The aim is to find the share of As replaced by P that brings the density of BAs (wurtzite) to 4.71 g/cm³ with a tolerance of 0.10 g/cm³. Calculations are carried out at the HSE06 level in the unnamed plane-wave code. No settings other than 0, 25, 50, 75 and 100 % were included in the calculations.

An initial run at 50 % yields 4.22 g/cm³. As the result lies below the target and the direction of change is not yet known, a second calculation is carried out at 75 %. It gives 3.64 g/cm³. A straight line through the last two runs reaches the target at approximately 29 %. The nearest available setting, 25 %, gives 4.76 g/cm³. Agreement with 4.71 g/cm³ is thus achieved within the tolerance, concluding the search after three runs.